### The in-plane stress of Si2GeN4 (P2_1/m) as a function of the biaxial strain in the (001) plane

Calculations with PBE in VASP are used to find a biaxial strain in the (001) plane for Si2GeN4 (P2_1/m). At that setting, the in-plane stress should equal 3.500 GPa within 0.700 GPa. The choice of setting is limited. A run can be made at -1.6, -0.8, +0.8 and +1.6 % only.

The search starts at +1.6 %, which gives 6.207 GPa.
The current value is too high. We recall that more stretching needs more tensile stress. This points to +0.8 % as the next setting, and the calculation gives 3.171 GPa.
The result is close enough to 3.500 GPa. The search is complete after two runs.
By interpolation, the setting for exactly 3.500 GPa is about +0.887 %.